The task is to find the strain along [001] under uniaxial stress at which the volume per atom of SiGe3O8 (P2/m) reaches 9.289 Å³, within 0.007 Å³. PET-OMat-S calculations in UPET provide the answer. The setup permits calculations at -1.6, -0.8, 0, +0.8 and +1.6 % and at no other settings.

At 0 %, the first run yields 9.317 Å³. The current result is too high, and stretching a crystal usually gives it more volume. The search therefore tries -0.8 % next and obtains 9.285 Å³. This lies within the tolerance around the target of 9.289 Å³, so the search stops after two runs. An interpolation between runs puts the exact value of 9.289 Å³ near -0.700 %.